Search among films that contain barium for a target ionisation energy

Starting from 11 films that contain barium, candidates were calculated one by one with r2SCAN in the unnamed code to find one with an ionisation energy of 4.16 eV, within 0.10 eV. For each candidate, the band gap from earlier calculations is given here.

\begin{tabular}{lrrr}
\hline
candidate & crystal structure & film & band gap (eV) \\
\hline
BaO(001) & rock salt & 5.5 Å & 2.2 \\
BaSrCu2O3(100) & – & 13 Å, Sr at the surface & 1.9 \\
BaMg2As2(11-20) & P-3m1 & 8.9 Å & 1.7 \\
Ba3Lu2O6(101) & I4/mmm & 8.4 Å & 3.1 \\
BaCdPF(100) & P4/nmm & 6.6 Å & 1.1 \\
BaNaP(10-10) & P-62m & 6.8 Å & 0.8 \\
BaLi2GeS4(100) & I-42m & 13.4 Å & 2.6 \\
Ba2CuP2O8(001) & C2/m & 6.6 Å & 1.4 \\
BaCu2PbO3(100) & – & 13 Å, Pb at the surface & 1.2 \\
Ba2ZnAsN(010) & P2\_1/m & 4.1 Å & 1.1 \\
BaTiAg2S4(010) & I222 & 3.5 Å & 1.9 \\
\hline
\end{tabular}

For films that contain barium, earlier results indicated that the ionisation energy is mostly higher where the band gap is larger. This was used to pick candidates. First, BaNaP(10-10) was calculated, giving 2.58 eV. To raise the value, a larger band gap was needed. BaMg2As2(11-20), with a band gap of 1.7 eV, came next and gave 4.18 eV. This was the crystal that had been looked for, and the search ended after two runs.